Selection by minimum direct gap within a set of crystals of three elements

The question is which of 11 crystals of three elements has a minimum direct gap of 3.0 eV, within 0.1 eV. The minimum direct gap is calculated one candidate at a time with r2SCAN in VASP. All calculations start from structures that r2SCAN+D3(BJ) had already relaxed. The following table gives the mean atomic mass of all candidates. These values were available before the search.

| candidate | mean atomic mass (u) |
|---|---|
| BiSbSe3 (C2/m) | 114 |
| Hf3SeS5 (R3) | 86 |
| SnPbI6 (R3) | 136 |
| WMoTe4 (Cm) | 132 |
| GaN5O14 (I-4) | 18 |
| Sn2Se3S (P3m1) | 84 |
| BiSCl (Pnma) | 92 |
| CSO (R3m) | 20 |
| P8Se11O (P1) | 57 |
| BiSbTe3 (C2/m) | 143 |
| Bi2Te2Se (R3m) | 150 |

The choice of candidates follows a trend seen in earlier results for crystals of three elements. In these, a higher mean atomic mass usually comes with a smaller minimum direct gap.

First, Bi2Te2Se is calculated. The result is 0.8 eV. The result falls short of the target. So we choose Sn2Se3S, whose mean atomic mass is lower at 84 u. Its result is 1.3 eV. The value is below the target. The next candidate needs a lower mean atomic mass. CSO has 20 u and gives 5.2 eV. From a linear estimate through the last two points, the target lies at a mean atomic mass of about 56 u. P8Se11O, at 57 u, comes closest and returns 2.1 eV. The search does not find the wanted crystal. Its mean atomic mass is expected between 20 u and 57 u, according to the results and the guiding rule. No untried candidate has a mean atomic mass in that interval. The best result so far belongs to P8Se11O, with 2.1 eV. This conclusion rests on four runs in total.